**Search over biaxial strain in the (001) plane for a target in-plane stress of HfPtGe2 (Pmn2_1)**

The aim was to find the biaxial strain in the (001) plane at which the in-plane stress of HfPtGe2 (Pmn2_1) reached 1.311 GPa, within 0.090 GPa. This was answered with PET-OMAD-S calculations in UPET. The set of settings was fixed in advance at -2, -1, +1 and +2 %, so runs could be made at these values only.

A first run at +1 % gave 1.135 GPa. The result up to this point was too low, and more stretching needs more tensile stress. The search therefore went on with +2 %, which gave 1.351 GPa. This was within the tolerance, and the search ended after two runs. Interpolation between the runs put the exact value of 1.311 GPa at about +1.81 %.